Using PBEsol in the unnamed plane-wave code, we look for the strain along [110] under uniaxial stress at which Ba2ZrTiO6 (P4/mmm) has a band gap of 2.219 eV, give or take 0.006 eV. We can only run the calculation at -3, -2, -1 and 0 %.

The starting point is -2 %, with a result of 2.238 eV.

This is above the target, and one point is not enough to show which way to move. A second run at -3 % gives 2.209 eV. The target of 2.219 eV lies between the results for -3 % and -2 %, which are neighbouring settings, but neither is within the tolerance. The closer one is -3 %, with 2.209 eV. A straight line between the two results reaches the target at about -2.7 %.